Progress on finding a wanted band gap among crystals of three elements

This report follows a search among 12 crystals of three elements. The target is a band gap of 2.15 eV within 0.10 eV, and we calculate each candidate with HSEsol+SOC in the unnamed code. A relaxation with PBE provides the crystal structures for these calculations.

For every candidate, the mean atomic mass is known in advance. The table lists it.

| candidate | mean atomic mass (u) |
|---|---|
| GaAlSb2 (P-4m2) | 85.1 |
| ScInN2 (R-3m) | 46.9 |
| GaAlN2 (P-4m2) | 31.2 |
| ScGaN2 (R-3m) | 35.7 |
| Mg2TeSe (P-6m2) | 63.8 |
| GaAlP2 (P-4m2) | 39.7 |
| Cu2TeSe (P-6m2) | 83.4 |
| AlGaBi2 (P-4m2) | 128.7 |
| GaAlAs2 (P-4m2) | 61.6 |
| ScAlN2 (R-3m) | 25.0 |
| Ni2TeSe (P-6m2) | 81.0 |
| TaBC2 (R3m) | 53.9 |

The choice follows a trend from earlier results for crystals of three elements: where the mean atomic mass is higher, the band gap is mostly smaller. We start with GaAlN2, which gives 3.88 eV. To bring the value down, we take Mg2TeSe, a crystal with a higher mean atomic mass of 63.8 u. The result is 1.57 eV. The linear estimate through the last two points is a mean atomic mass of 55.6 u. The nearest candidate still open is TaBC2, with 53.9 u. The result is 0.42 eV. TaBC2 does not follow the rule of thumb: its result moves away from the target. Other factors besides mean atomic mass play a part, and we keep searching. To bring the value up, we take ScGaN2, a crystal with a lower mean atomic mass of 35.7 u. The result is 2.60 eV. By linear estimate from the last two results, the target lies near a mean atomic mass of 39.5 u. The closest remaining candidate, GaAlP2 at 39.7 u, gives 2.17 eV. This is the crystal in question, and the search ends after five runs.